### What biaxial strain in the (0001) plane gives MgZn3O4 (P3m1) the density we want?

At which biaxial strain in the (0001) plane does the density of MgZn3O4 (P3m1) reach 5.092 g/cm³, give or take 0.004 g/cm³? Calculations with PBEsol+D3 in SIESTA can answer that. The possible settings are -1, -0.5, 0, +0.5 and +1 %. Runs at other values are not an option.

The search opens at 0 %, with a result of 5.047 g/cm³.

The value so far is too low. Since stretching a crystal usually lowers its density, the next setting to try is −0.5 %, which gives 5.069 g/cm³.

On a straight line through the last two points, the target sits at about −1.02 %. The closest setting available is −1 %, with a result of 5.090 g/cm³.

That is within the tolerance, so the search ends here after three runs.